## Tuning the mean nearest-neighbour distance of Ge (diamond) by strain along [111] under uniaxial stress

The aim is the strain along [111] under uniaxial stress that brings the mean nearest-neighbour distance of Ge (diamond) to 2.425 Å within 0.001 Å. The calculations use LDA in CP2K. Calculations are available only at 0, +1, +2 and +3 %.

The first run, at 0 %, gives 2.420 Å. It is known that stretching a crystal usually moves its atoms apart. As the result was too low, the search moved to +1 % and obtained 2.423 Å.

From the last two runs, a linear estimate puts the target at about +1.7 %. The closest available setting is +2 %, which gives 2.426 Å. This value falls within the tolerance, and no further runs are needed.

The runs described above are listed below in the order in which they were made.

| strain (%) | mean nearest-neighbour distance (Å) |
|---|---|
| 0 | 2.420 |
| 1 | 2.423 |
| 2 | 2.426 |